# Finding a target maximum zone-centre phonon frequency without LO shift among crystals that contain oxygen

Target: a maximum zone-centre phonon frequency without LO shift of 556 cm⁻¹ ± 7 cm⁻¹, among 10 crystals that contain oxygen. Each maximum zone-centre phonon frequency without LO shift is calculated individually with rev-vdW-DF2 in CP2K. For each candidate, the volume per atom is already known from previous calculations:

```
candidate,structure,volume per atom (Å³)
ZrHfO4,P-4m2,11.1
HfO2,I4_1/amd,13.8
HfSnO4,Cmmm,12.6
CdO,wurtzite,16.9
TiGeO3,R-3,14.2
SiO2,I4/mcm,12.7
SrSnO3,cubic perovskite,14.0
WO3,ReO3 type,13.7
TiO2,I4_1/amd,11.5
Ca2SiO4,I4/mmm,10.8
```

Earlier results for crystals that contain oxygen show that those with a larger volume per atom mostly have a lower maximum zone-centre phonon frequency without LO shift. This guides the choice of the next candidate.

Starting with SiO2, we obtain a maximum zone-centre phonon frequency without LO shift of 1008 cm⁻¹.

Too high. The next candidate, TiGeO3, has a larger volume per atom of 14.2 Å³ and gives 663 cm⁻¹.

The result is above the target. We move to a larger volume per atom and try CdO (16.9 Å³), which gives 438 cm⁻¹.

The search ends here without a match. The results so far and the search rule put the wanted crystal at a volume per atom between 14.2 Å³ and 16.9 Å³, but none of the untried candidates falls in that range. The closest result was that of TiGeO3, at 663 cm⁻¹.